This section searches 9 crystals that contain boron for one with a band gap of 1.9 eV to within 0.2 eV, calculating the band gap of each candidate in turn with RPBE in Quantum ESPRESSO 7.5. Earlier calculations give the following values of the mean nearest-neighbour distance for the candidates.

| candidate | structure | mean nearest-neighbour distance (Å) |
|---|---|---|
| NiB | NiAs type | 1.9355 |
| FeB4 | Pnnm | 1.7679 |
| B2PN | R3m | 1.6968 |
| Al2InBN4 | P-42m | 1.7921 |
| AlInB2N4 | P3m1 | 1.6859 |
| B4PN3 | P-43m | 1.6743 |
| AlBN2 | P-4m2 | 1.7057 |
| BN | wurtzite | 1.5705 |
| AlBN2 | P3m1 | 1.6533 |

In earlier results for crystals that contain boron, mean nearest-neighbour distance and band gap mostly move in opposite directions, with a larger mean nearest-neighbour distance corresponding to a smaller band gap. Candidates are chosen accordingly.

First, NiB is calculated, giving 0.0 eV.

The value is below the target. The next candidate, Al2InBN4, has a smaller mean nearest-neighbour distance (1.7921 Å) and gives 1.9 eV.

This meets the target within the tolerance, and the search among the crystals ends here.